A search of crystals that contain lutetium for a specified bulk modulus

We sought, among 14 crystals that contain lutetium, a crystal with a bulk modulus of 67 GPa to within 4 GPa. Candidates were calculated one after another with PBE using GPAW 26.7.0.

As a starting point, the table below lists the formation energy of each candidate as obtained in earlier calculations.

| candidate | structure | formation energy (eV/atom) |
|---|---|---|
| Lu2Al2InAs | Amm2 | −0.477 |
| LuTi3H8 | Pm-3m | −0.493 |
| LuYP2O8 | I-4m2 | −2.952 |
| LuTl3 | Cu3Au type | −0.132 |
| Lu2ZnS4 | spinel | −1.661 |
| LuPd2 | I4/mmm | −0.780 |
| LuAuSn | half-Heusler | −0.792 |
| LuY2B6 | R-3m | −0.611 |
| Li2LuMg | Heusler | 0.102 |
| LuSe | rock salt | −1.516 |
| LuIn3 | Cu3Au type | −0.334 |
| LuH2 | fluorite | −0.654 |
| LuGa3 | Cu3Au type | −0.485 |
| LuScP2O8 | I-4m2 | −2.869 |

For crystals that contain lutetium, earlier results indicate that the bulk modulus is mostly lower where the formation energy is higher. The search made use of this relation.

The search started with LuYP2O8, whose bulk modulus comes out as 137 GPa. With the value above the target, the search moved to Lu2ZnS4, a crystal with a higher formation energy (−1.661 eV/atom), which gives 70 GPa. As this value matches the target within the tolerance, the search ends with this crystal, after two runs in total.